Which of 17 crystals of space group Cm has a Debye temperature of 540.7 K, within 20.0 K? This is answered by calculating the Debye temperature of one candidate at a time, with PET-OMat-S in UPET. The following table collects the volume per atom of the candidates, as found in earlier calculations.

```
candidate,volume per atom (Å³)
AlGaSbAs,26.75
Ge3Sn,26.96
Si5Sn2C3,16.34
ScAl2GaN4,11.90
Si5SnC6,11.35
BeCdSeS,21.32
ScInC3N6,12.04
Ni3SiSn3,16.80
Ga4In2AsN5,14.84
TaNb3VN5,10.62
Al3Ga3Bi2SbAs3,27.72
Co3RhRu,11.97
TiCrCN,9.41
Al6Ni3PtRu2,13.00
Al2AsP,22.16
W3Si5Ge,13.95
Al5Sb2As2P,25.40
```

Within crystals of space group Cm, previous results show an opposite trend between the two properties: as the volume per atom increases, the Debye temperature mostly decreases. The next candidate is chosen with this in mind.

First, TiCrCN is calculated. Its Debye temperature is 672.9 K. To bring the result down, the search picks a crystal with a larger volume per atom: W3Si5Ge (13.95 Å³). It gives 528.7 K. It matches the target of 540.7 K, so the search ends here.